Searching crystals that contain gallium for a set formation energy

Of 9 crystals that contain gallium, we looked for one with a formation energy of -1.7741 eV/atom to within 0.0100 eV/atom, calculating the formation energy with LDA in VASP for one candidate at a time. Values of mean nearest-neighbour distance for all candidates were already available from earlier calculations:

| candidate | mean nearest-neighbour distance (Å) |
|---|---|
| SrHfMn2Ga10 (Pmmm) | 2.5413 |
| Ga3In2As3P2 (R3m) | 2.4333 |
| GaInTe3 (Cm) | 2.7329 |
| GaIn4P5 (Cm) | 2.4509 |
| AlGa3Sb4 (R3m) | 2.6263 |
| Ga3SbAsP (Imm2) | 2.4356 |
| Ga2InN3 (P3m1) | 1.9664 |
| GaAsO4 (P3_121) | 1.7177 |
| GaAl3As4 (R3m) | 2.4393 |

The choice was guided by earlier results for crystals that contain gallium: a larger mean nearest-neighbour distance mostly went with a higher formation energy.

For the first candidate, GaInTe3, the formation energy came out as -0.1715 eV/atom. To bring the value down, we picked GaAsO4, with a smaller mean nearest-neighbour distance of 1.7177 Å, and obtained -1.7772 eV/atom. This was the crystal the search had been looking for, found after two runs.